Among 10 crystals with the wurtzite structure, which one has a band gap of 1.180 eV, within 0.070 eV? To answer this, we calculate the band gap with revPBE+D3(BJ) in CP2K 2026.2, one candidate after another. For each candidate, the mean nearest-neighbour distance has already been calculated. We collect these values here.

| candidate | mean nearest-neighbour distance (Å) |
|---|---|
| CdS | 2.530 |
| BAs | 2.045 |
| BN | 1.554 |
| CdO | 2.214 |
| ZnTe | 2.625 |
| BP | 1.927 |
| HgSe | 2.670 |
| AlSb | 2.642 |
| GaN | 1.956 |
| CdSe | 2.641 |

Earlier results suggest a rule that holds for crystals with the wurtzite structure. Where the mean nearest-neighbour distance is larger, the band gap is mostly smaller. We follow this rule in choosing candidates. The search starts with GaN, which gives 1.873 eV. The result lies above the target. We therefore turn to a crystal with a larger mean nearest-neighbour distance: CdO, at 2.214 Å. Its value is 0.000 eV. The last two results define a straight line. It reaches the target at a mean nearest-neighbour distance of about 2.051 Å. Among those left, BAs is closest, at 2.045 Å, and gives 1.177 eV. The search is complete after three runs. This is the crystal sought.